Target: density of 4.623 g/cm³ for Sc3InN4 (Pmm2), within 0.008 g/cm³. Setting to vary: biaxial strain in the (001) plane. Calculations with MACE-MPA-0+D3(BJ) in MACE. We can compute at 0, +1, +2 and +3 % and at no other settings.

At 0 % the value is 4.725 g/cm³. +1 % is next, because stretching a crystal usually lowers its density and the value so far is too high. It gives 4.684 g/cm³.

Good direction. Not enough. Tried +2 %: 4.645 g/cm³. By a straight line through the last two points, the target lies at about +2.6 %. The run at +3 %, the closest setting available, gives 4.607 g/cm³. There is no setting that works. +2 % gives a result on one side of 4.623 g/cm³, +3 % on the other. Both are outside the tolerance. We keep +3 %, with 4.607 g/cm³, as the closest. Between the two, a straight line reaches the target at about +2.6 %.